Screening crystals that contain oxygen for a wanted value of the bulk modulus

This experiment searches 9 crystals that contain oxygen for a bulk modulus of 112.42 GPa, allowing 5.00 GPa either way. Each candidate is calculated separately with SevenNet-l3i5+D3(BJ), using SevenNet 0.13.0.

Before the search starts, the formation energy of the candidates is already available from earlier calculations. The values are collected here.

```
candidate,structure,formation energy (eV/atom)
AlNO4,P3_221,-1.0537
Al2GaInO6,R3,-2.3982
Ba2SnPbO6,Fm-3m,-2.0430
Sr4Sb2O,I4/mmm,-1.6446
Sc2TaNbGe4O16,C2,-2.3862
ScGaIn2O6,R3,-2.1766
YAl2InO6,Imm2,-2.8411
ScAlGa2O6,R3,-2.5965
Sc2TaNbO8,Cmmm,-3.0907
```

In earlier results for crystals that contain oxygen, those with a higher formation energy mostly had a lower bulk modulus. This trend is used to decide which candidate to try next.

ScAlGa2O6 is calculated first, and its bulk modulus is 199.81 GPa. The result lies above the target, which points to a higher formation energy. The next candidate is Sr4Sb2O, with -1.6446 eV/atom, and it gives 42.91 GPa. A straight line through the last two results puts the target at a formation energy of about -2.0663 eV/atom. Of the remaining candidates, Ba2SnPbO6 comes nearest (-2.0430 eV/atom), and it gives 131.15 GPa. The search is concluded at this step. Given the rule that guided it and the values obtained, the formation energy sought lies between -2.0430 eV/atom and -1.6446 eV/atom. Among the candidates that have not been tried, there is none in this range. For comparison, the closest result was that of Ba2SnPbO6, at 131.15 GPa, after three runs in total.